## SiGe3 (P-4m2): strain along [001] under uniaxial stress required for a target density

Calculations with PBEsol in Quantum ESPRESSO serve to find the strain along [001] under uniaxial stress at which the density of SiGe3 (P-4m2) equals 4.61 g/cm³ within 0.01 g/cm³. No settings other than 0, +1.5, +3 and +4.5 % were accessible to the calculations.

Starting at 0 %, the result is 4.64 g/cm³. The result is too high, and because stretching a crystal usually lowers its density, the search moves to +1.5 %, where the value is 4.61 g/cm³. This falls within the tolerance, which concludes the search.